**Search over pressure for a given band gap of NaInO2 (R-3m)**

The aim of this series of runs is to find the pressure at which the band gap of NaInO2 (R-3m) reaches 2.20 eV, within 0.03 eV. Each run is a PBE calculation in SIESTA. Calculations in this data set can be run only at 0, 5, 10 and 20 GPa, and no intermediate settings are available.

The first run, at 0 GPa, gives 1.85 eV.
The search began at one end of the settings, where the result turned out too low. Only one direction was left open after that, and the following run, at 5 GPa, gave 2.04 eV.
From a straight line through the previous two points, the target should lie at about 9.2 GPa. The run at 10 GPa, the closest setting available, returns 2.21 eV.
That result lies close enough to the target of 2.20 eV, and no further runs were needed.